The aim is a density of 10.167 g/cm³ (within 0.100 g/cm³) among 9 crystals that contain iron. PBEsol calculations in VASP treat one candidate at a time.

For every candidate, mean atomic mass is known in advance:

| candidate | mean atomic mass (u) |
|---|---|
| TaFePb2O6 (C2/m) | 75 |
| Fe9Pd2Pt (P4/mmm) | 76 |
| GdMgFe4 (F-43m) | 67 |
| FeNi2O3 (P-3m1) | 37 |
| MnGaFeCo (F-43m) | 60 |
| Fe4Co4N (I4/mmm) | 53 |
| CaFeBrO2 (C2/m) | 42 |
| MnFePd6 (P4/mmm) | 94 |
| FeNi3 (Pmmm) | 58 |

Within crystals that contain iron, previous results link a higher mean atomic mass mostly to a higher density. The next candidate is chosen with this in mind.

The first candidate, GdMgFe4, gives a density of 7.825 g/cm³. Since the value is too low, MnFePd6 is tried next, having a higher mean atomic mass of 94 u. It yields 11.008 g/cm³. Next is Fe9Pd2Pt, whose mean atomic mass of 76 u is lower. Its result is 10.178 g/cm³. Since this agrees with the target of 10.167 g/cm³, the search ends with this crystal.